## Selecting crystals that contain sulfur by their shear modulus: a worked example

Goal: among 14 crystals that contain sulfur, find one whose shear modulus is 10.7 GPa within 1.0 GPa. Method: MACE-MPA-0 calculations in MACE, one candidate after another. Each candidate's formation energy is known from earlier calculations. The values are:

| candidate | structure | formation energy (eV/atom) |
|---|---|---|
| Zn5CdSeS5 | P3m1 | -0.75 |
| Ba2Ca2BiSbS | I4mm | -1.34 |
| Cd2Pb2Te2SeS | P1 | -0.44 |
| GaCd2AgSe2S2 | Fmm2 | -0.56 |
| EuTlSeS | R3m | -1.20 |
| Zn4HgSe2S3 | R3m | -0.62 |
| AgGaS2 | I-42d | -0.53 |
| Sc3InFe2S8 | R-3m | -1.14 |
| Ca2MgS3 | Immm | -1.88 |
| Zn4Cd2TeSe2S3 | Cm | -0.63 |
| Na4ZnCdS4 | I222 | -0.94 |
| Zr4TeS3O4 | R3 | -2.39 |
| Ta2S5 | C2/m | -0.68 |
| BaGeSO2 | P4/mmm | -1.54 |

To decide which candidate to try, we use what is known about crystals that contain sulfur. Earlier results show that those with a higher formation energy mostly have a lower shear modulus.

The first candidate is Ca2MgS3. Its shear modulus comes out as 40.0 GPa. This is too high, so the next candidate should have a higher formation energy. We take GaCd2AgSe2S2, whose formation energy is -0.56 eV/atom. It gives 15.4 GPa. The result is above the target. The next choice is a crystal with a higher formation energy: Cd2Pb2Te2SeS, at -0.44 eV/atom. It gives 10.9 GPa. The result lies within the tolerance around the target, which makes this crystal the answer to the search.